A search over crystals that contain niobium for a given mean nearest-neighbour distance

Calculations with PET-OMat-S in UPET are used to identify which of 14 crystals that contain niobium has a mean nearest-neighbour distance of 2.13 Å, to within 0.03 Å. They are done one candidate at a time.

For all candidates, the mean atomic mass is known in advance:

```
candidate     structure  mean atomic mass (u)
Ta2Nb3N5           C2/m                 71.07
Nb2BS          P6_3/mmc                 57.17
NbFeBi     half-Heusler                119.24
Nb6CoRh            Pm-3                 89.91
TaNbW2C4           P2/m                 86.20
NbVC2               P-6                 41.97
TiNbSi3Ge            C2                 49.61
Ta3NbN4            Pmm2                 86.47
Nb6InCd            Pm-3                 98.08
HfNb3            P4/mmm                114.30
Ta4Nb2N3             Cm                105.74
Ta3Nb             Fm-3m                158.94
NbVO4              Imm2                 34.64
TiNb2N3            Immm                 45.95
```

In earlier results for crystals that contain niobium, the mean atomic mass and the mean nearest-neighbour distance mostly rise together: a higher mean atomic mass goes with a larger mean nearest-neighbour distance. This is used to select the next candidate.

1. For Nb6CoRh, taken first, the result is 2.63 Å.
2. The value is above the target, which points to a lower mean atomic mass. Accordingly, NbVO4 (mean atomic mass 34.64 u) is calculated and gives 1.91 Å.
3. From the last two results, a linear estimate places the target near a mean atomic mass of 51.53 u. TiNbSi3Ge, with 49.61 u, is the nearest candidate left and gives 2.57 Å.
4. According to a straight line through the last two points, the target lies at a mean atomic mass of about 39.63 u. The remaining candidate closest to this is NbVC2 (41.97 u), giving 2.06 Å.
5. A straight line through the last two results puts the target at a mean atomic mass of about 43.02 u. Of the remaining candidates, TiNb2N3 comes nearest (45.95 u), and it gives 2.15 Å.

The result for TiNb2N3, 2.15 Å, is close enough to the target, and the search is complete.